### Target density of Pb3Te2Se (P-3m1) and the pressure that yields it

We search for the pressure at which the density of Pb3Te2Se (P-3m1) reaches 8.415 g/cm³ within 0.030 g/cm³, using PET-OMat-S calculations in UPET 0.3.1. The available settings are limited to 0, 1, 2 and 3 GPa.

Our starting point is 0 GPa, with a result of 7.885 g/cm³. So far the result is too low. From physics, pressure raises the density. This points to 1 GPa, and the run gives 8.076 g/cm³. The last two runs define a straight line that meets the target at about 2.8 GPa. We therefore calculate at 3 GPa, the nearest option, which gives 8.415 g/cm³. The result meets the target of 8.415 g/cm³ within the tolerance, so the search stops after three runs.